At what strain along [010] under uniaxial stress does the transverse strain of B2PN (Cm) reach 0.110 %, within 0.020 %? We answer this with calculations using r2SCAN+D3(BJ) in GPAW 26.7.0. Only the following settings are available for runs: -1.5, -0.75, +0.75 and +1.5 %.

At +1.5 %, the starting point, the result is -0.229 %. At this stage the value is too low. Physics helps with the next step: a crystal that is stretched in one direction usually shrinks across it. We therefore choose +0.75 %, which gives -0.126 %. If the value changes linearly, the target lies at about -0.97 %. So we take -0.75 %, the nearest setting, and find 0.106 %. That is within the tolerance, and the search is complete.